## Selecting among crystals with the rock-salt structure that contain silicon by Fermi velocity

Here the aim is to find, among 12 crystals with the rock-salt structure that contain silicon, one with a Fermi velocity of 2.696 ×10⁵ m/s, within 0.400 ×10⁵ m/s. The calculations use PBEsol in VASP and cover one candidate at a time.

The following table collects known values. It lists the volume per atom of each candidate, as found in earlier calculations.

| candidate | volume per atom (Å³) |
|---|---|
| SiGe | 17.4 |
| InSi | 21.4 |
| HfSi | 18.6 |
| TaSi | 16.6 |
| SiSn | 21.7 |
| ZrSi | 19.1 |
| VSi | 14.2 |
| GaSi | 17.3 |
| SiSb | 21.8 |
| NaSi | 24.1 |
| SiPb | 24.2 |
| FeSi | 12.5 |

For crystals with the rock-salt structure that contain silicon, a larger volume per atom mostly goes with a higher Fermi velocity. The search uses this as a guide.

The search begins with HfSi, which gives 4.430 ×10⁵ m/s. Since this is too high, GaSi is chosen next. Its volume per atom, 17.3 Å³, is smaller. It gives 13.671 ×10⁵ m/s. The result for GaSi moved away from the target. This goes against the rule of thumb. So the volume per atom is not all that counts. The search goes on. A candidate with a smaller volume per atom should bring the value down. The next one is FeSi, whose volume per atom is 12.5 Å³, and it gives 2.487 ×10⁵ m/s. The value is close enough to 2.696 ×10⁵ m/s. This crystal is therefore the answer.